Goal: a mean nearest-neighbour distance of 2.618 Å (within 0.007 Å) for Na6MnCl8 (Fm-3m), reached by changing the share of Na replaced by Li. Calculations were done with MACE-MPA-0 in MACE. Calculations could be set up at 0, 33.3, 66.7, 83.3 and 100 % and at no other settings.

The first run, at 0 %, gave 2.715 Å. After the first run at the end of the range gave too high a value, the only settings left were on one side of it. We ran 66.7 % next. The result was 2.620 Å. With that, the target was met and the search was closed.